### Finding a crystal with a target electron affinity among films that contain chlorine

We have 8 films that contain chlorine and want one with an electron affinity of 2.38 eV, give or take 0.05 eV. Each candidate gets its own HSE06@PBE calculation in GPAW 26.7.0. Before these calculations, PBEsol relaxes the crystal structures. Each candidate's band gap comes from earlier calculations and appears in the table below.

```
candidate        crystal structure                               film  band gap (eV)
PbClF(100)                  P4/nmm                             10.2 Å            4.6
BaPbH2Cl2(100)                   –             9 Å, Pb at the surface            2.9
Cs2AgAuCl4(001)                  –            11 Å, Au at the surface            2.8
GaCl2(001)                    Pnna                              4.7 Å            5.2
Si3Cl(0001)                      –  10 Å, H-capped, Cl at the surface            1.4
ZnCl2(100)                  Pna2_1                              6.4 Å            5.9
Na3YCl6(11-20)                 R-3                             14.1 Å            6.1
SrCl2(111)                fluorite                             12.0 Å            6.6
```

For films that contain chlorine, earlier results link the two properties in opposite directions: where the band gap is larger, the electron affinity is mostly smaller. That pattern steers the search.

Na3YCl6(11-20) goes first, with an electron affinity of 2.00 eV. Since the value lies below the target, we choose GaCl2(001) for its smaller band gap, 5.2 eV. Its result is 2.38 eV. With that, the search finds its crystal and ends.